The task is to find the biaxial strain in its plane at which the minimum direct gap of ZrSn3S8 (single layer) reaches 1.125 eV, within 0.010 eV. LDA calculations in GPAW 26.7.0 provide the answer. The crystal structures come from an earlier relaxation with r2SCAN. We can run calculations only at -2.4, -1.2, 0, +1.2 and +2.4 %.

The search begins at 0 %, which gives 1.069 eV. With the value too low and only one run done, we test +2.4 % to find the direction. It returns 0.946 eV.

The linear estimate from the last two runs puts the target near -1.1 %. We run the closest setting, -1.2 %, and get 1.123 eV. This lies within the tolerance around the target of 1.125 eV, so the search stops after three runs.